The question is at which pressure the lattice parameter c of In5AsP4 (I-4) reaches 6.00 Å, to within 0.01 Å. We answer it by calculation with PBE in VASP. The calculations are limited to a fixed set of settings, namely 0, 2, 4 and 6 GPa, and no values in between are available.

We begin at 2 GPa and obtain 5.94 Å.
The value so far is too low. Since pressure usually shortens the lattice parameters, the next setting should lie on the side this indicates, and so we take 0 GPa, which gives 6.00 Å.
This is within the tolerance, and the search is complete after two runs.